### Which value of the number of layers gives SnO (P4/nmm) the wanted ionisation energy

At which number of layers does the ionisation energy of SnO (P4/nmm) come to 5.5 eV, within 0.1 eV? We answered this with LDA calculations in SIESTA. Only 1, 2, 3 and 4 layers are available as settings for the runs.

The run at 3 layers gives 4.3 eV.

Since the result is too low, we tried 2 layers to see the trend. It gives 4.5 eV.

The target was not yet reached, so we went on to 1 layer. It gives 5.5 eV.

This meets the target within the tolerance. The search required three runs.